### Screening crystals of space group Imm2 for a target volume per atom

The target is a volume per atom of 25.8 Å³, within 0.4 Å³, among 9 crystals of space group Imm2. We evaluate the candidates singly with PBE+U in VASP.

The table lists the mean atomic mass of each candidate, which is already known.

| candidate | mean atomic mass (u) |
|---|---|
| Ni2W2Pb4O13 | 72.47 |
| Cs2Co2P2O7 | 42.89 |
| Li2Fe2F7 | 23.51 |
| CsMnGaO4 | 45.94 |
| CsTiFeO4 | 42.95 |
| EuHgGe | 141.73 |
| KNaFe2F7 | 27.89 |
| Mn4O3F5 | 30.23 |
| CsVInO4 | 51.81 |

Earlier results for crystals of space group Imm2 show that those with a higher mean atomic mass mostly have a larger volume per atom. This guides the choice of candidates. Our first calculation, on Li2Fe2F7, returns 12.9 Å³. The value falls short, so we move to EuHgGe, with a higher mean atomic mass of 141.73 u. It returns 25.8 Å³. The search therefore ends with this crystal after two runs.